We are looking for a crystal among 10 crystals of space group R3m that contain arsenic whose estimated Vickers hardness is 10.83 GPa, to within 0.08 GPa. Each candidate is calculated with PET-OMAD-S in UPET 0.3.1, one after the other.

For each candidate, the mean nearest-neighbour distance is known from previous calculations, as listed below.

\begin{tabular}{lr}
\hline
candidate & mean nearest-neighbour distance (Å) \\
\hline
In5Sb4As & 2.76 \\
Al5Sb4As & 2.60 \\
Al5As2P3 & 2.39 \\
Al2AsP & 2.39 \\
B5Sb4As & 2.20 \\
AlInAs2 & 2.50 \\
In8SbAs4P3 & 2.60 \\
Ga5SbAsP3 & 2.39 \\
Ga5Sb4As & 2.58 \\
Al2In3As4N & 2.41 \\
\hline
\end{tabular}

Within crystals of space group R3m that contain arsenic, earlier results link a larger mean nearest-neighbour distance to a lower estimated Vickers hardness in most cases. This relation shapes the choice of candidates.

1. The search begins with Al5As2P3, with an estimated Vickers hardness of 5.96 GPa.
2. The result is below the target, which points to a crystal with a smaller mean nearest-neighbour distance. Next is B5Sb4As (2.20 Å), giving 10.80 GPa.

This crystal is the one we were looking for, so the search stops here.